# Crystals of two elements: search for a given maximum zone-centre phonon frequency without LO shift

Among 15 crystals of two elements, we looked for a maximum zone-centre phonon frequency without LO shift of 489 cm⁻¹ to within 40 cm⁻¹, calculating one candidate at a time with PBEsol in GPAW 26.7.0.

Values of mean nearest-neighbour distance for all candidates were available from earlier calculations:

\begin{tabular}{lrr}
\hline
candidate & structure & mean nearest-neighbour distance (Å) \\
\hline
ScPt3 & Cu3Au type & 2.80 \\
VIr & P4/mmm & 2.65 \\
Pt3Sn & Cu3Au type & 2.83 \\
Ta2S5 & Pmmn & 2.27 \\
SrRh2 & cubic Laves & 2.86 \\
TlCl & CsCl type & 3.25 \\
TaSi2 & P6\_222 & 2.57 \\
VGa & Cmcm & 2.51 \\
CaGe2 & CdI2 type & 2.69 \\
LuH2 & fluorite & 2.15 \\
K3Sb & Fm-3m & 3.62 \\
Zr3C & R-3c & 2.28 \\
SiGe & Pm & 2.39 \\
SiO2 & P4\_12\_12 & 1.63 \\
ScCu2 & I4/mmm & 2.65 \\
\hline
\end{tabular}

For crystals of two elements, earlier results indicated that the maximum zone-centre phonon frequency without LO shift is mostly lower where the mean nearest-neighbour distance is larger. The choice was guided by this.

The first candidate was LuH2, and its maximum zone-centre phonon frequency without LO shift came out as 1209 cm⁻¹. The value was above the target. We moved to a larger mean nearest-neighbour distance and took TlCl (3.25 Å), which gave 52 cm⁻¹. Following a straight line through the last two points, we aimed for a mean nearest-neighbour distance of about 2.83 Å. The nearest remaining crystal, Pt3Sn at 2.83 Å, gave 176 cm⁻¹. The value was below the target. We moved to a smaller mean nearest-neighbour distance and took SiGe (2.39 Å), which gave 474 cm⁻¹. This was the crystal we were looking for, so the search ended after four runs.